Here's the question. At what pressure does the change in volume per atom of ZnSiAs2 (I-42d) reach -3.127 %, within 0.100 %? We answer it with SevenNet-0 calculations in SevenNet. The choices are 0.5, 1, 1.5 and 2 GPa. Those are the only settings we can run.

First run: 0.5 GPa. Result: -0.798 %.

Too high at the extreme setting. So we can drop that end and look only the other way. 1.5 GPa is next. The result is -2.337 %.

Draw a straight line through the last two runs. It hits the target at about 2.01 GPa. The nearest setting we can use is 2 GPa. There we get -3.078 %.

Close enough to -3.127 %. We can stop.